**Step by step: setting the volume per atom of Si3GeO8 (C2) with the strain along [001] under uniaxial stress**

For Si3GeO8 (C2), we want to find the strain along [001] under uniaxial stress at which the volume per atom comes to 14.56 Å³, within 0.03 Å³. We answer this with calculations using PET-OMAD-S in UPET. Only the following settings are open to us for calculations: -3, -2, -1 and 0 %. Any answer must come from one of these.

To start, we run the calculation at 0 %. It gives 14.73 Å³. Let us use what we know from physics. The current value is too high, and stretching a crystal usually gives it more volume. That points us toward -2 %, and the calculation gives 14.39 Å³. The last two runs define a straight line, and that line reaches the target near -1.0 %. The closest setting on offer is -1 %. It gives 14.55 Å³. Because this is within the tolerance, the search is finished after three runs.